The question is which pressure brings the shortest interatomic distance of ZrS2 (CdI2 type) to 2.506 Å, within 0.003 Å. It is answered by PBE+D3(BJ) calculations carried out with the unnamed code. Runs are available at 0, 0.3, 0.7, 3, 7.5 and 10 GPa and at no intermediate or further settings.

The first run, at 0.3 GPa, gives 2.555 Å. Because pressure usually brings the atoms closer together, a value that is too high indicates which side to search. The next setting was 7.5 GPa, and the result was 2.517 Å.

A straight line through the last two runs reaches the target at about 9.58 GPa. The nearest available setting is 10 GPa, which gives 2.506 Å. Since this is close enough to 2.506 Å, the search is complete.